# Selecting one of the point defects in crystals that contain tantalum by defect formation energy

Among 12 point defects in crystals that contain tantalum, I searched for one with a defect formation energy within 0.200 eV of 6.207 eV, calculating the candidates one at a time with PBEsol in GPAW 26.7.0.

The following table shows, for every candidate, the outward shift of the neighbours known from earlier calculations.

```
candidate	crystal structure	defect	mean outward shift of neighbours (Å)
Ta3NbSi4C8	I-4m2	Si vacancy, cell of 31 atoms	0.228
HfTa2Ge6	C222	Ge vacancy (next to 5 Ge, 3 Hf and 2 Ta), cell of 35 atoms	-0.043
TaS2	–	Ta vacancy, sheet, cell of 35 atoms	-0.010
TaNbO5	Pmc2_1	Ta vacancy, cell of 27 atoms	0.102
TaWMo	I4mm	Ta vacancy, cell of 26 atoms	-0.024
TaNbAsP	Imm2	As-on-Ta antisite, cell of 36 atoms	0.035
TaVBe2B2	P-6m2	Ta-on-Be antisite, cell of 24 atoms	0.103
ZrTaC2	R-3m	Zr vacancy, cell of 27 atoms	0.054
TaSiC2	R3m	C vacancy (next to 3 Si and 1 Ta), cell of 27 atoms	-0.088
ZrTa2C3	P-3m1	Ta vacancy, cell of 23 atoms	0.057
ScTaGe2Te2	P4mm	Te vacancy (5-fold site), cell of 23 atoms	0.012
TaNb3P4	Cm	Nb vacancy (site 1 of 3), cell of 23 atoms	-0.044
```

I relied on a trend seen in earlier results for point defects in crystals that contain tantalum: where the outward shift of the neighbours is larger, the defect formation energy is mostly higher as well.

My first calculation was for the Ta vacancy in TaNbO5. The result is 18.557 eV. Too high, so I looked for a smaller outward shift of the neighbours and took the C vacancy in TaSiC2 (−0.088 Å). The result is 1.426 eV. The linear estimate from the last two results is an outward shift of the neighbours of about −0.035 Å. Among the remaining crystals, the Ge vacancy in HfTa2Ge6 with −0.043 Å is nearest, and its result is 2.079 eV. Since the result is too low, the next candidate has a larger outward shift of the neighbours. I chose the As-on-Ta antisite in TaNbAsP (0.035 Å), which gives 3.696 eV. That is too low, so I turned next to a crystal with a larger outward shift of the neighbours: the Ta vacancy in ZrTa2C3, whose outward shift of the neighbours is 0.057 Å. It gives 6.121 eV. This crystal meets the target of 6.207 eV, and I ended the search here.